Which of 13 crystals of two elements has a formation energy of −0.93 eV/atom, within 0.10 eV/atom? We calculated the formation energy with PBEsol+D3(BJ) in VASP, one candidate at a time. The volume per atom of each candidate, known from earlier calculations, is listed in the following table.

```json
[
  {"candidate": "CO2", "structure": "R32", "volume per atom (Å³)": 9.1},
  {"candidate": "SnO2", "structure": "R32", "volume per atom (Å³)": 25.4},
  {"candidate": "BeO", "structure": "wurtzite", "volume per atom (Å³)": 6.8},
  {"candidate": "BeO", "structure": "rock salt", "volume per atom (Å³)": 5.8},
  {"candidate": "BeO", "structure": "P4_2/mnm", "volume per atom (Å³)": 7.0},
  {"candidate": "SiGe7", "structure": "Pmm2", "volume per atom (Å³)": 22.1},
  {"candidate": "SnC", "structure": "P6_3mc", "volume per atom (Å³)": 15.8},
  {"candidate": "BeO", "structure": "zinc blende", "volume per atom (Å³)": 6.8},
  {"candidate": "SiO2", "structure": "I-4", "volume per atom (Å³)": 15.5},
  {"candidate": "CO2", "structure": "I-4m2", "volume per atom (Å³)": 8.0},
  {"candidate": "Mg2Ge", "structure": "antifluorite", "volume per atom (Å³)": 20.7},
  {"candidate": "InSe", "structure": "rock salt", "volume per atom (Å³)": 23.6},
  {"candidate": "Ge7Pb", "structure": "Pmm2", "volume per atom (Å³)": 24.5}
]
```

For crystals of two elements, earlier results indicate that the formation energy is mostly higher where the volume per atom is larger. The search made use of this relation.

1. The first candidate, SnC, gives a formation energy of 0.71 eV/atom.
2. Since the result is too high, BeO (rock salt), whose volume per atom is smaller at 5.8 Å³, was calculated next, giving −2.46 eV/atom.
3. A straight line through the two most recent results meets the target at a volume per atom near 10.6 Å³. The nearest remaining candidate, CO2 (R32) with 9.1 Å³, gives −0.94 eV/atom.

This crystal thus satisfies the target of −0.93 eV/atom within the tolerance and is the one sought.